A target shear modulus among crystals of space group P-6

Using PBEsol in the unnamed plane-wave code, we calculate the shear modulus of 10 crystals of space group P-6 one at a time until one reaches 156.74 GPa, within 5.00 GPa.

The following table gives the formation energy of every candidate, as found in earlier calculations.

| candidate | formation energy (eV/atom) |
|---|---|
| Zr5TiO6 | -2.758 |
| TiTaVN3 | -1.327 |
| TaNbN2 | -1.332 |
| HfTaVN3 | -1.267 |
| TaNbC2 | -0.113 |
| Ca6Ag6SbAsP4 | -0.782 |
| Pd6Si2Ge | -0.715 |
| TaWMoP3 | -0.772 |
| ZrTaVN3 | -1.282 |
| TaReMoP3 | -0.696 |

Since earlier results for crystals of space group P-6 show that a higher formation energy mostly comes with a lower shear modulus, we choose the next candidate with this in mind.

We start with TaWMoP3 and obtain a shear modulus of 142.64 GPa.

As this falls short, the next choice is HfTaVN3, whose formation energy of -1.267 eV/atom is lower, and its result is 156.52 GPa.

The search is thus finished after two runs, since this crystal is the one we set out to find.